The question for BaZr2PbO6 (P4/mmm) is at which strain along [100] under uniaxial stress its uniaxial stress reaches 2.358 GPa, within 0.600 GPa. I am answering it with PBEsol calculations in VASP. I can only run calculations at the following settings: -2, -1, +1 and +2 %.

At −1 % I get −2.951 GPa.

The value so far was too low. Since more stretching needs more tensile stress, I moved to +1 %, on the side this points to, and obtained 2.682 GPa. This result lies within the tolerance, and I ended the search at this point.